Among 11 films with (11-20) faces that contain oxygen, one is sought whose work function is 5.878 eV, within 0.100 eV. Each candidate is calculated in turn, using r2SCAN in the unnamed code.

The table below lists the mean nearest-neighbour distance of each candidate. These values come from earlier calculations.

<table>
<tr><th>candidate</th><th>crystal structure</th><th>film</th><th>mean nearest-neighbour distance (Å)</th></tr>
<tr><td>InCuO2(11-20)</td><td>P3m1</td><td>7.0 Å</td><td>1.965</td></tr>
<tr><td>RuO3(11-20)</td><td>P6_322</td><td>4.7 Å</td><td>1.748</td></tr>
<tr><td>MoGeO2(11-20)</td><td>R-3m</td><td>4.2 Å</td><td>2.051</td></tr>
<tr><td>Mo2O3(11-20)</td><td>R-3c</td><td>9.3 Å</td><td>2.014</td></tr>
<tr><td>Ti6NO2(11-20)</td><td>P-31m</td><td>7.7 Å</td><td>2.033</td></tr>
<tr><td>NaMoO2(11-20)</td><td>R-3m</td><td>8.5 Å</td><td>2.098</td></tr>
<tr><td>La2CoCuO6(11-20)</td><td>R-3</td><td>5.5 Å</td><td>1.941</td></tr>
<tr><td>BaRu2O6(11-20)</td><td>P-31m</td><td>10.6 Å</td><td>1.952</td></tr>
<tr><td>SrZrO2(11-20)</td><td>R3m</td><td>3.6 Å</td><td>2.185</td></tr>
<tr><td>LiTiO2(11-20)</td><td>R-3m</td><td>4.3 Å</td><td>1.928</td></tr>
<tr><td>WO3(11-20)</td><td>P6/mmm</td><td>5.0 Å</td><td>1.807</td></tr>
</table>

The choice is guided by earlier results. For films with (11-20) faces that contain oxygen, those with a larger mean nearest-neighbour distance mostly show a smaller work function.

The first calculation is for MoGeO2(11-20). Its work function is 3.802 eV. This lies below the target. A crystal with a smaller mean nearest-neighbour distance is tried next: LiTiO2(11-20), at 1.928 Å. The result is 2.739 eV. For LiTiO2(11-20), the value moved away from the target, against the rule. The mean nearest-neighbour distance alone does not decide the result. The search continues. Since the value was too low, RuO3(11-20) was calculated next, as its mean nearest-neighbour distance of 1.748 Å was smaller. The result was 6.677 eV. A straight line through the last two results puts the target at a mean nearest-neighbour distance of about 1.785 Å. Of the candidates left, WO3(11-20) comes nearest, at 1.807 Å. It gives 5.904 eV. So this crystal meets the target of 5.878 eV. The search stops.